Runs with LDA in SIESTA are used to find a crystal with a minimum direct gap of 3.120 eV, within 0.070 eV. There are 9 crystals that contain germanium to choose from, and they are calculated one at a time.

The following table gives the mean nearest-neighbour distance of each candidate. The values come from earlier calculations.

| candidate | structure | mean nearest-neighbour distance (Å) |
|---|---|---|
| MgZnGe4O10 | Amm2 | 1.871 |
| HfGeSn2N4 | Cm | 1.977 |
| GeSnO2 | P4mm | 2.122 |
| TiPdGe | half-Heusler | 2.531 |
| ZrGe3O8 | P-4m2 | 1.891 |
| GePbSeS | Pm | 2.719 |
| GeAs | C2/m | 2.466 |
| Mg2GeO4 | spinel | 1.865 |
| GeSb2Te3Se | R3m | 2.917 |

Within crystals that contain germanium, the minimum direct gap is mostly smaller where the mean nearest-neighbour distance is larger. This rule from earlier results directs the search. The first candidate is GeSb2Te3Se. Its minimum direct gap comes out as 0.303 eV. The value is below the target. The next candidate should have a smaller mean nearest-neighbour distance. Mg2GeO4 has 1.865 Å, and it gives 3.166 eV. This is within the tolerance. This crystal is the one sought.